**Selecting from indium-doped crystals that contain nitrogen by change in volume per atom**

Which of 13 indium-doped crystals that contain nitrogen reaches a change in volume per atom of 3.0 %, within 0.1 %? To answer this, the change in volume per atom is computed with MACE-MPA-0 in MACE for one candidate at a time.

The following table gives the distance to the site's neighbours of the candidates, taken from calculations made earlier.

\begin{tabular}{lrrr}
\hline
candidate & crystal structure & defect & mean distance to neighbours (Å) \\
\hline
GaAlN2 & P3m1 & In-doped, cell of 32 atoms & 2.11 \\
TiMoN2 & P3m1 & In-doped, cell of 32 atoms & 2.33 \\
ZnSiN2 & P3m1 & In-doped, cell of 36 atoms & 2.11 \\
BN & zinc blende & In-doped, cell of 54 atoms & 1.90 \\
TiN & rock salt & In-doped, cell of 32 atoms & 2.20 \\
Ti2AlN & P6\_3/mmc & In-doped, cell of 32 atoms & 2.94 \\
Si3N4 & Fd-3m & In-doped, cell of 28 atoms & 2.11 \\
AlCuSi2N4 & I-4 & In-doped, cell of 32 atoms & 2.12 \\
Si5GeN8 & Pm & In-doped, cell of 28 atoms & 2.04 \\
ScTi3N4 & Pm-3m & In-doped, cell of 32 atoms & 2.25 \\
Si3Ge3N8 & R3 & In-doped, cell of 28 atoms & 2.10 \\
SiGeSnN4 & Pm & In-doped, cell of 28 atoms & 2.11 \\
Sc3TiN4 & Pm-3m & In-doped, cell of 32 atoms & 2.35 \\
\hline
\end{tabular}

In earlier results for indium-doped crystals that contain nitrogen, crystals whose distance to the site's neighbours is larger mostly have a change in volume per atom that is smaller, which serves as a guide for the selection. The first candidate is In-doped ZnSiN2, whose change in volume per atom comes out as 2.1 %. With the last result too low, In-doped Si5GeN8 is chosen next for its smaller distance to the site's neighbours of 2.04 Å. Its calculation gives 4.6 %. The linear estimate from the last two results is a distance to the site's neighbours of about 2.08 Å. Among those left, In-doped Si3Ge3N8 lies closest (2.10 Å) and gives 3.0 %. The result matches the target of 3.0 % within the tolerance, so the search stops with this crystal.